To find the biaxial strain in the (0001) plane that gives ScFeBi2O6 (R3) a mean nearest-neighbour distance of 2.095 Å within 0.002 Å, I ran a series of PBEsol+U calculations with SIESTA. I could run the calculations only at the following settings: -2, -1, 0, +1 and +2 %.

At 0 %, the first calculation yielded 2.086 Å. The last result was too low, and because stretching a crystal usually moves its atoms apart, the following run used +2 %. It returned 2.104 Å. The last two runs, joined by a straight line, point to about +1.0 %. I therefore calculated at +1 % and obtained 2.095 Å. This is within the tolerance, so the search ended there after three runs.